Finding the share of Ga replaced by Al at which GaP (zinc blende) reaches a target Grüneisen parameter

For GaP (zinc blende), the aim is to find the share of Ga replaced by Al at which the Grüneisen parameter comes to 0.516, within 0.010, using PBEsol calculations in VASP. Only the settings 0, 25, 50, 75 and 100 % were available for the runs.

With 25 % as the first setting, the result is 0.641. One run does not reveal in which direction a lower value lies, so a second run is made at 75 %. The result is 0.512. This is within the tolerance, so the search ends here.